### Finding the strain along [110] under uniaxial stress that gives ZnCd3Te4 (P-43m) the wanted volume per atom

At which strain along [110] under uniaxial stress does the volume per atom of ZnCd3Te4 (P-43m) reach 30.90 Å³, within 0.02 Å³? I answer this question with LDA calculations in the unnamed code. I can only run the calculation at the following settings: -3.6, -2.4, -1.2 and 0 %.

I begin at -2.4 %, which gives 31.04 Å³. My result is too high at this point. Since stretching a crystal usually gives it more volume, the next setting should be -3.6 %. It gives 30.90 Å³. That is close enough to the target of 30.90 Å³, and I stop after two runs.